We want to find the share of Os replaced by Ru at which Al2Os (I4/mmm) has a transverse speed of sound of 3.61 km/s, within 0.03 km/s. The runs are done with PET-OMAD-S in UPET 0.3.1. Keep in mind that calculations are available only at 0, 25, 50, 75 and 100 %, so the answer has to be one of these settings.

We start at 75 % and obtain 3.93 km/s.
Since the result lies above the target and a single run shows no trend, we add a run at 100 %. It gives 4.16 km/s.
A linear estimate from the last two points puts the target near 40 %. We take the closest setting, 50 %, and obtain 3.72 km/s.
The last step went the right way but not far enough, so we go further, to 0 %. This gives 3.48 km/s.
From the last two runs, a linear estimate gives roughly 27 %. The closest available choice is 25 %, where we find 3.59 km/s.
The target is met within the tolerance, and the search is complete.